# Biaxial strain in the (001) plane and the volume per atom of ScTaPb2O6 (Pmm2)

At which biaxial strain in the (001) plane does the volume per atom of ScTaPb2O6 (Pmm2) reach 14.428 Å³, within 0.030 Å³? Calculations with CHGNet 0.3.0 in the chgnet package answer this. We can compute results at -2, -1, 0, +1 and +2 %, and at no other setting.

The search begins at 0 %, with a result of 14.166 Å³.

The current result is too low. Because stretching a crystal usually gives it more volume, the search turned to +2 %, which gave 14.411 Å³.

This is close enough to the target of 14.428 Å³. The search stops here.